The question is what biaxial strain in the (0001) plane brings the density of YSc2In2N5 (R3m) to 6.526 g/cm³, give or take 0.010 g/cm³. It is settled by PBEsol calculations in VASP 6.6.1. The available settings are -1, 0, +1 and +2 %, and no others.

Starting at 0 %, the value comes out at 6.434 g/cm³.
The value so far is too low. Since stretching a crystal usually lowers its density, the next setting is −1 %, on the side this points to. It gives 6.527 g/cm³.
That meets the target of 6.526 g/cm³ within the tolerance, so no further runs are needed.